The uniaxial stress of La2Y2N3F3 (Pm) was calculated with SevenNet at the SevenNet-0 level for several values of the strain along [001] under uniaxial stress, until a value of 0.6 GPa was reached within 0.1 GPa. The search is limited to the values -1.6, -0.8, +0.8 and +1.6 %, at which calculations can be performed.

The first calculation, performed at +1.6 %, yielded 1.2 GPa. The value obtained so far was too high. Since more stretching needs more tensile stress, the search moved to -0.8 %, which gave -0.6 GPa. A linear estimate from the previous two runs suggests +0.80 %. Accordingly, +0.8 % was chosen as the nearest available setting, yielding 0.6 GPa. With this value, the target is reproduced within the tolerance, and the search was terminated.